For Al2PtRh (P4/mmm), the biaxial strain in the (001) plane is sought at which the minimum optical phonon frequency equals 89.7 cm⁻¹ within a tolerance of 0.6 cm⁻¹. The calculations are done with PET-MAD-S 1.6 in UPET. Only the settings -2.25, -1.5, -0.75 and 0 % are available for the runs.

At 0 %, the first calculation yields 102.2 cm⁻¹. The first run, at the extreme setting, gave a value that was too high, which leaves only one direction open. The run at -1.5 % comes next and yields 96.6 cm⁻¹.

The last step was in the right direction but not large enough, and the next run, at -2.25 %, gives 89.5 cm⁻¹. The target is thus met within the tolerance, and the search concludes after three runs.